## Screening crystals of space group P2/m by their formation energy

We have 14 crystals of space group P2/m. We want one with a formation energy of -1.439 eV/atom, give or take 0.060 eV/atom. Each candidate is calculated separately with PBEsol in VASP 6.6.1. Earlier calculations give the mean nearest-neighbour distance of each candidate. The table below lists these values.

| candidate | mean nearest-neighbour distance (Å) |
|---|---|
| CoAuSb4 | 2.5332 |
| Y4Sc3GaN8 | 2.2756 |
| Pb6TeSe2S3 | 3.0124 |
| ScAlSeS2 | 2.4347 |
| NbVSe5 | 2.3799 |
| In2NiCu | 2.6007 |
| NiAu3Sn4 | 2.6703 |
| Co2PtRuSi8 | 2.3067 |
| FeCo2Pt | 2.5561 |
| NbAlP2Cl2 | 2.3190 |
| HfTiNbWN4 | 2.1552 |
| Si5Sn | 2.3896 |
| Li7AgO4 | 1.8145 |
| Ti4Si3Ge | 2.5995 |

Here is a useful pattern from earlier results. Among crystals of space group P2/m, the formation energy is mostly higher when the mean nearest-neighbour distance is larger. This guides the search.

The search starts at Pb6TeSe2S3. There the formation energy is -0.484 eV/atom.

The target is lower than this. We move to a crystal with a smaller mean nearest-neighbour distance. That is CoAuSb4, at 2.5332 Å. The result is -0.161 eV/atom.

This step did not help. The result for CoAuSb4 went the wrong way. The mean nearest-neighbour distance is only a rough guide. So we keep searching. Since the result is above the target, I picked a crystal with a smaller mean nearest-neighbour distance: HfTiNbWN4, at 2.1552 Å. It gives -1.311 eV/atom.

The result is above what we want. We turn to Li7AgO4, which has a smaller mean nearest-neighbour distance of 1.8145 Å. Its calculation gives -1.432 eV/atom.

This crystal fits. The search is over.